This section searches for the pressure that brings the effective electron mass of HfSi2GeO8 (Imm2) to 0.42 mₑ, within 0.01 mₑ. All runs use PBEsol in GPAW. We can only run the calculations at 0, 5, 10 and 20 GPa.

At 0 GPa, our first run yields 0.37 mₑ. I start at one end of the range, and the result falls short. This leaves settings on one side only. With 10 GPa, the value becomes 0.42 mₑ. This lies within the tolerance of the target, so the search ends after two runs.